### Searching crystals that contain silver for a target longitudinal speed of sound

The target is a longitudinal speed of sound of 3.927 km/s, with a tolerance of 0.050 km/s. There are 11 crystals that contain silver to choose from. Each longitudinal speed of sound comes from a MACE-MPA-0 calculation in MACE. Previously calculated values of the volume per atom are shown below. Each row is one candidate.

| candidate | structure | volume per atom (Å³) |
|---|---|---|
| GaCd2AgSe4 | I-42m | 28.023 |
| Cu2AgPt | P2 | 14.479 |
| Mg2AgBiO4 | Pmc2_1 | 14.049 |
| Cu6Ag6Sn3Sb | Pmm2 | 17.210 |
| Cu2AgPt | P4mm | 14.420 |
| La2Al4Ni3Ag3 | Amm2 | 18.313 |
| NaLiAg2O2 | C2/c | 14.813 |
| Ta2Ag | CdI2 type | 17.883 |
| MgAgAsS3 | Cc | 23.054 |
| ZnAg2SnS4 | Ama2 | 23.648 |
| Co5AgPd | P2_1/m | 12.761 |

For crystals that contain silver, earlier data link volume per atom and longitudinal speed of sound in opposite directions. A larger volume per atom mostly comes with a lower longitudinal speed of sound. The search follows this link.

The first crystal tried is Mg2AgBiO4, with a longitudinal speed of sound of 4.261 km/s. This lies above the target. Next is Cu6Ag6Sn3Sb, whose volume per atom is larger, at 17.210 Å³. Its result is 3.349 km/s. A straight line through the last two results puts the target at a volume per atom of about 15.207 Å³. Of the crystals left, NaLiAg2O2 comes nearest, with 14.813 Å³. It gives 3.843 km/s. A linear estimate from the last two results points to a volume per atom near 14.405 Å³. The closest remaining candidate is Cu2AgPt (P4mm) (14.420 Å³). Its result is 3.958 km/s. The result is within the tolerance of the target. This crystal is the answer, found after four runs.